For Ga3Sb2As (P3m1), we search for the biaxial strain in the (0001) plane that gives a mean nearest-neighbour distance of 2.5654 Å, within 0.0020 Å. Each run uses PBEsol in VASP 6.6.1. We can run the calculations only at -1.5, -0.75, 0, +0.75 and +1.5 %.

Starting at 0 %, we obtain 2.5471 Å. So far the result is too low. We know that stretching a crystal usually moves its atoms apart, so the next run uses +0.75 % and gives 2.5557 Å. Fitting a straight line to the last two runs puts the target near +1.60 %. We take +1.5 %, the closest setting, which yields 2.5644 Å. With this result inside the tolerance, the search is complete.

Here are all of these runs in one table, in the order we ran them.

```
strain (%),mean nearest-neighbour distance (Å)
0,2.5471
0.75,2.5557
1.5,2.5644
```